Screening crystals that contain ruthenium for a target density

The search covers 11 crystals that contain ruthenium. The target is a density of 6.9 g/cm³ with a tolerance of 0.2 g/cm³, and each candidate is calculated singly with PBE in VASP 6.6.1. The candidates and their known mean atomic masses are listed below.

<table>
<tr><th>candidate</th><th>mean atomic mass (u)</th></tr>
<tr><td>ScGa2Ru (Heusler)</td><td>71</td></tr>
<tr><td>IrRu (WC type)</td><td>147</td></tr>
<tr><td>Co2NiRu3 (P-3m1)</td><td>80</td></tr>
<tr><td>CoPdRu2Si8 (P4mm)</td><td>49</td></tr>
<tr><td>RuMoSi (P-62m)</td><td>75</td></tr>
<tr><td>BaSrTiRuO6 (P4mm)</td><td>47</td></tr>
<tr><td>Co3RuSi8 (Cmmm)</td><td>42</td></tr>
<tr><td>RuSnPb2O6 (P4/mmm)</td><td>73</td></tr>
<tr><td>FeRu2Sn (Heusler)</td><td>94</td></tr>
<tr><td>Co2Ni2RuSi10 (R-3m)</td><td>41</td></tr>
<tr><td>VRu (CsCl type)</td><td>76</td></tr>
</table>

Earlier work on crystals that contain ruthenium links the mean atomic mass to the density. Where the mean atomic mass is higher, the density is mostly higher as well. This guides the selection.

1. The first candidate is Co3RuSi8. Its density comes out as 5.2 g/cm³.
2. The value falls short of the target, so the search moves to a higher mean atomic mass. The next candidate, CoPdRu2Si8, has 49 u. It yields 5.5 g/cm³.
3. A linear estimate based on the two most recent results suggests a mean atomic mass of about 82 u. The nearest remaining crystal is Co2NiRu3, whose mean atomic mass is 80 u. It gives 10.6 g/cm³.
4. The target lies below this value. The next crystal should have a lower mean atomic mass, and ScGa2Ru, at 71 u, is chosen. Its result is 7.5 g/cm³.

The search ends without a match. The results so far and the rule that guided the search put the mean atomic mass of the wanted crystal between 49 u and 71 u. None of the untried candidates falls in that range. The closest result was that of ScGa2Ru, at 7.5 g/cm³.